For Mg2Ni (P6_222), the biaxial strain in the (11-20) plane is sought at which the mean nearest-neighbour distance equals 2.604 Å within a tolerance of 0.001 Å. The calculations are done with PBEsol in VASP 6.6.1. Runs are possible at -1, -0.5, 0, +0.5 and +1 %, and at no intermediate or other setting.

The initial calculation at 0 % yields 2.616 Å. The current value is too high. It is known that stretching a crystal usually moves its atoms apart, so the search continues with −0.5 %, which yields 2.610 Å. Drawing a straight line through the last two points puts the target near −1.00 %. The next run is therefore made at −1 %, the nearest available setting, and gives 2.604 Å. This lies within the tolerance of the target value, and no further runs are needed.